This search covers 13 films that contain silicon. The aim is an electron affinity of 1.570 eV, within 0.100 eV, calculated with LDA in CP2K 2026.2, one crystal after another. Before these calculations, another method, r2SCAN, relaxes the crystal structures.

The table lists the band gap of every candidate, taken from earlier calculations.

```
candidate       crystal structure                               film  band gap (eV)
Si3C(11-20)                  P3m1                              6.7 Å           0.18
ZrSiC2(10-10)              P6_3mc                              8.5 Å           0.21
SiGe2(100)                   Imma                    5.9 Å, H-capped           1.56
Si2Ge2Cl(0001)                  –  13 Å, H-capped, Cl at the surface           0.49
SiC(10-10)                 P6_3mc                    8.0 Å, H-capped           2.79
GeSiC2(100)                 P-4m2                    4.7 Å, H-capped           2.76
CdAg2SiS4(100)              I-42m                             11.0 Å           1.03
TiSi3C4(11-20)               P3m1                              6.3 Å           1.02
Cs2SiF6(110)                Fm-3m                             12.5 Å           6.45
Si3Sn(100)                   P2/m                   17.1 Å, H-capped           0.37
SiSn(11-20)              wurtzite                    4.2 Å, H-capped           2.72
SiGe(110)                    Imm2                    3.4 Å, H-capped           1.85
Si4C(11-20)                   R3m                              3.5 Å           0.68
```

Earlier results for films that contain silicon show that those with a larger band gap mostly have a smaller electron affinity. This guides the choice of candidates.

Starting candidate Si3C(11-20). Result: 4.609 eV.

The result lies above the target. Next is SiC(10-10), whose band gap is larger (2.79 eV), and it yields 2.187 eV.

Above target, so a larger band gap is next: Cs2SiF6(110) (6.45 eV) gives 1.543 eV.

The result meets the target of 1.570 eV, so this crystal is the answer.